This search targets an in-plane stress of -4.484 GPa, within 0.400 GPa, for Ni4CuAgSn2 (R-3m). The variable is the biaxial strain in the (0001) plane, and PET-OMat-S calculations in UPET supply each value. We restrict the runs to -1.6, -0.8, +0.8 and +1.6 %, and no intermediate settings are computed.

At +1.6 %, the first calculation yields 4.076 GPa.

The value so far is too high. Since more stretching needs more tensile stress, the search moves to -0.8 %, which gives -2.197 GPa.

A linear estimate places the target at about -1.67 %. Taking the nearest available setting, -1.6 %, we obtain -4.467 GPa.

The value now falls within the tolerance, which ends the search after three runs.